Screening crystals that contain oxygen for a target band gap

One candidate at a time, GLLB-SC runs in GPAW 26.7.0 look for a crystal among 10 crystals that contain oxygen with a band gap of 3.837 eV, within 0.100 eV. Relaxation of the structures was done earlier with PBEsol, not with the method used here. The table gives the known mean atomic mass for every candidate.

| candidate | structure | mean atomic mass (u) |
|---|---|---|
| YScGa2O6 | P2_1/c | 36.93 |
| NaTlO2 | R-3m | 64.84 |
| CdSO4 | I-4 | 34.74 |
| NaCO2 | P2_1/c | 16.75 |
| CaV2O6 | C2/m | 26.44 |
| BaCaTi2O6 | Fm-3m | 36.91 |
| Pb2O3 | Cmcm | 92.48 |
| SnO2 | I4_1/amd | 50.24 |
| SnO2 | P4_2/nmc | 50.24 |
| Si3SnO8 | P2/m | 27.58 |

Since a higher mean atomic mass has mostly meant a smaller band gap for crystals that contain oxygen in earlier results, the next candidate is picked by its mean atomic mass.

Starting with NaTlO2, the calculated band gap is 2.130 eV. Since the result falls short of the target, the next candidate is chosen with a lower mean atomic mass. This is BaCaTi2O6, with a mean atomic mass of 36.91 u, and its calculation yields 3.889 eV. That matches the target of 3.837 eV, so this is the crystal sought, found after two runs.